# Search over biaxial strain in the (100) plane for a target mean nearest-neighbour distance of HfTi7N8 (P2/m)

Calculations with r2SCAN in VASP 6.6.1 are used to find the biaxial strain in the (100) plane at which the mean nearest-neighbour distance of HfTi7N8 (P2/m) comes to 2.1165 Å, within 0.0007 Å. The choice of setting is confined to -1.5, -1, -0.5 and 0 %, as runs cannot be performed anywhere else.

A first run was made at 0 %, giving 2.1201 Å.

It is known that stretching a crystal usually moves its atoms apart. As the current value is too high, −0.5 % is chosen for the next run, and a value of 2.1160 Å is obtained. The value is accepted, since it falls within the tolerance of the target. The search ends after two runs.